Goal: find the biaxial strain in the (010) plane that brings the strain normal to the plane of ScAlN2 (C2/m) to 0.88 %, give or take 0.08 %. Method: MACE-MPA-0+D3(BJ), code: MACE 0.3.16. Runs are possible only at -1.6, -0.8, +0.8 and +1.6 %.

Our first setting is -0.8 %. It gives 0.41 %. The current result is too low. It helps to recall that a crystal that is stretched in a plane usually gets thinner across it. Following that, we moved to -1.6 %, with a result of 0.86 %. That is within the tolerance, so the search ends here.